# Choice of the biaxial strain in the (100) plane for a prescribed mean nearest-neighbour distance of TaNbSb2 (Imm2)

For TaNbSb2 (Imm2), the biaxial strain in the (100) plane required for a mean nearest-neighbour distance of 2.7771 Å within 0.0010 Å is located by successive PBEsol runs in VASP. Calculations are available only at the following settings: -1.6, -0.8, 0, +0.8 and +1.6 %.

The search starts at +1.6 %, giving 2.7822 Å.

The result so far is too high. Given that stretching a crystal usually moves its atoms apart, +0.8 % is chosen next and yields 2.7772 Å. This meets the target of 2.7771 Å within tolerance, and the search stops.